We look for a Young's modulus of 95.86 GPa, within 4.00 GPa, among 13 crystals that contain yttrium. Each candidate is calculated separately. The method is HSE06, the unnamed program.

The table shows the formation energy for each candidate. These values come from earlier calculations.

| candidate | formation energy (eV/atom) |
|---|---|
| Y3Zn2Pd (P4/mmm) | −0.616 |
| CaYFe2O5 (P4/mmm) | −2.401 |
| YCuO2 (R-3m) | −2.541 |
| La3YO (Pm-3m) | −1.153 |
| YInCO (P6_3mc) | −1.221 |
| YScO3 (Pmn2_1) | −3.563 |
| Y3Zn2Au (P4/mmm) | −0.571 |
| Y3CdN (Pm-3m) | −0.974 |
| Y3Mg2Zn (P-3m1) | −0.206 |
| Y3Zn2Ag (P4/mmm) | −0.384 |
| Y3InO (Pm-3m) | −1.504 |
| YTaO4 (Cmc2_1) | −3.329 |
| YScCO (P6_3mc) | −1.959 |

Earlier results hold a useful hint for crystals that contain yttrium. Those with a higher formation energy tend to have a lower Young's modulus. So the formation energy guides the search.

1. The search begins with YTaO4, which gives 186.40 GPa.
2. The result is too high. A crystal with a higher formation energy should help. We choose Y3CdN, at −0.974 eV/atom, and get 161.91 GPa.
3. The value is above the target. Next comes Y3Mg2Zn, whose formation energy is higher at −0.206 eV/atom. The result is 79.96 GPa.
4. Linear estimate puts the formation energy at about −0.355 eV/atom, so Y3Zn2Ag (−0.384 eV/atom) is next. It gives 88.35 GPa.
5. This lies below the target. So we move to a lower formation energy. Y3Zn2Au has −0.571 eV/atom and gives 95.33 GPa.

It is within the tolerance, so the search ends with this crystal.